### Searching crystals of space group P4/mbm for a target maximum zone-centre phonon frequency without LO shift

Goal: a maximum zone-centre phonon frequency without LO shift of 375 cm⁻¹, within 40 cm⁻¹, among 12 crystals of space group P4/mbm. Candidates are calculated singly with PET-OMAD-S in UPET 0.3.1. Earlier calculations give the bulk modulus of each candidate:

| candidate | bulk modulus (GPa) |
|---|---|
| ReWO6 | 168 |
| Li2Cd5 | 43 |
| Ta3Ga2 | 184 |
| LaB2C2 | 162 |
| CrWO6 | 168 |
| YB2C2 | 185 |
| Zr2TaGe2 | 140 |
| Li2Ge5 | 59 |
| Li2Ga5 | 49 |
| ScB2C2 | 189 |
| Ta3B2 | 247 |
| LiLa2Rh2 | 68 |

For crystals of space group P4/mbm, earlier results link bulk modulus and maximum zone-centre phonon frequency without LO shift: where the bulk modulus is higher, the maximum zone-centre phonon frequency without LO shift is mostly higher. This trend guides the choice. First comes Ta3B2, whose maximum zone-centre phonon frequency without LO shift is 590 cm⁻¹. Above the target: the next choice is YB2C2, with a lower bulk modulus of 185 GPa, giving 1340 cm⁻¹. For YB2C2, the result lies further from the target than before. This shows that the bulk modulus does not determine everything. Since the value is too high, Li2Cd5 follows, with its lower bulk modulus of 43 GPa. The result is 313 cm⁻¹. A straight line through the last two points reaches the target at a bulk modulus near 52 GPa. Closest among the rest is Li2Ga5, with 49 GPa, giving 367 cm⁻¹. Its value matches the target of 375 cm⁻¹ within the tolerance, so this is the crystal we were looking for.